The goal here is to find the share of Ru replaced by Os at which RuP2 (Pnnm) has a band gap of 0.452 eV, within 0.020 eV. We answer this with PBE, using GPAW. For the structure relaxation, PBEsol was used, which is not the method behind the values shown here. The runs can only be made at the following settings: 0, 25, 50, 75 and 100 %.

A first calculation at 25 % yields 0.541 eV. That is too high. To find out which way to move, a second run at 50 % is needed. It gives 0.666 eV. If we draw a straight line through the last two results, it meets the target at roughly 7 %. We use the closest setting, 0 %, and obtain 0.457 eV. This is within the tolerance, so the search ends after three runs.